The task is to find the biaxial strain in the (0001) plane that gives Sb2Te2S (P3m1) a mean nearest-neighbour distance of 2.9054 Å. The result may differ from the target by 0.0020 Å. Each run uses PBE+D3(BJ) in CP2K. We can run calculations at the following settings only: -3.6, -2.4, -1.2 and 0 %.

We begin with a run at 0 %. This gives 2.9366 Å. At this point the value is too high. The relevant fact is that stretching a crystal usually moves its atoms apart. This points to -1.2 % as the next setting. The run gives 2.9251 Å. A straight line through the last two runs reaches the target at about -3.3 %. The nearest available setting is -3.6 %. It gives 2.9045 Å. The result falls inside the tolerance. The search is complete.